The question addressed was at what share of Nd replaced by La the longitudinal speed of sound of NdS (rock salt) would be 4.820 km/s, with a tolerance of 0.020 km/s. It was answered by a series of MACE-MPA-0 calculations in MACE 0.3.16. The calculations were restricted to 0, 25, 50 and 100 %, and no other settings were available.

Starting at 50 %, the calculation gave a value of 4.777 km/s. Being too low, the result called for a second run, since one run alone did not indicate the direction. At 100 %, the value was 4.890 km/s. No available setting met the tolerance. The target, 4.820 km/s, fell between the results at 50 % and 100 %, and of these 50 % came nearest, giving 4.777 km/s. Linear interpolation between them suggested a setting of about 69 %.